### Finding the biaxial strain in the (0001) plane that gives CoIr2 (CdI2 type) a chosen density

At what biaxial strain in the (0001) plane is the density of CoIr2 (CdI2 type) equal to 17.44 g/cm³, within 0.04 g/cm³? PBE calculations in VASP give the answer. The search is limited to 0, +1, +2 and +3 %, as runs at other settings are not possible.

The search starts at 0 %, with a result of 18.22 g/cm³. The value so far is too high. Since stretching a crystal usually lowers its density, the next setting is +1 %. It gives 17.96 g/cm³.

A straight line through the last two runs reaches the target at about +3.0 %. The nearest available setting is +3 %, which gives 17.44 g/cm³. Close enough to the target. Search finished after three runs.